We determine the biaxial strain in the (010) plane at which the density of BaBiO3 (C2/m) reaches 7.830 g/cm³ to within 0.020 g/cm³, using MACE-MPA-0 calculations performed with MACE. The available runs are restricted to settings of -2.4, -1.2, 0, +1.2 and +2.4 %.

The first run, at 0 %, gives 7.618 g/cm³. The current value is too low. As stretching a crystal usually lowers its density, the appropriate next setting is -2.4 %, for which the calculation returned 7.833 g/cm³. The result agrees with the target of 7.830 g/cm³ within the tolerance, which concludes the search. An interpolation between the calculated points places exactly 7.830 g/cm³ at about -2.37 %.